The ionisation energy as a selection criterion for films that contain oxygen

This experiment searches 13 films that contain oxygen for an ionisation energy of 7.342 eV, allowing 0.100 eV either way. Each candidate is calculated separately with HSE03, using the unnamed plane-wave code. Lattice and atomic positions were taken from an earlier relaxation carried out with PBEsol.

Before the search starts, the band gap of the candidates is already available from earlier calculations. The values are collected here.

```
candidate,crystal structure,film,band gap (eV)
Zn2CuPbO4(110),–,"8 Å, Pb at the surface",1.55
KLaTi2O6(100),I-42m,10.9 Å,3.67
Li2NbBiO6(11-20),R-3,5.2 Å,2.41
ZnCdO2(11-20),P3m1,10.1 Å,1.83
TaAlO4(001),C2/m,12.3 Å,5.26
MgZn2CuO4(110),–,"8 Å, Mg at the surface",2.78
SiGeO4(010),Cmmm,15.3 Å,3.81
MgCdO2(10-10),R-3m,3.6 Å,1.45
Zn2CuGeO4(110),–,"8 Å, Ge at the surface",2.34
Li10V3Al5Co2O20(100),–,"10 Å, Co at the surface",0.38
YNbO4(100),P2_1,10.2 Å,3.91
ZrSeO(001),P2_13,11.6 Å,2.13
HfO2(100),P4_2/nmc,5.4 Å,3.69
```

For films that contain oxygen, earlier results suggest that the band gap and the ionisation energy mostly rise together. Candidates with a larger band gap are therefore expected to have a higher ionisation energy.

1. Starting with Li2NbBiO6(11-20), the calculated ionisation energy is 7.689 eV.
2. The result lies above the target, which points to a smaller band gap. The next candidate is ZrSeO(001), with 2.13 eV, and it gives 4.870 eV.
3. The value is too low, so the search turns to a larger band gap: Zn2CuGeO4(110), at 2.34 eV, gives 6.084 eV.

The search ends here without a match. From the results so far and the rule that guided the search, the wanted crystal should have a band gap between 2.34 eV and 2.41 eV, but none of the untried candidates falls in that range. The closest result was that of Li2NbBiO6(11-20), with 7.689 eV.